# Worked example: finding the biaxial strain in the (0001) plane at which Li8HfO6 (R-3) reaches a chosen minimum direct gap

In this exercise we ask at which biaxial strain in the (0001) plane the minimum direct gap of Li8HfO6 (R-3) reaches 5.141 eV, within 0.020 eV. We answer it with PBEsol calculations in GPAW. All crystal structures were first relaxed with PBE, and the calculations were then done on those structures. For this exercise, a calculation can be done at -1, 0, +1 and +2 %, but not in between or beyond these values.

We start at 0 %. The result is 5.431 eV. We are above the target and need a second point to find the direction. At -1 %, the result is 5.545 eV. Drawing a straight line through the last two points, we expect the target near +2.5 %. We run the closest setting, +2 %, and get 5.140 eV. This is within the tolerance, so the search ends here.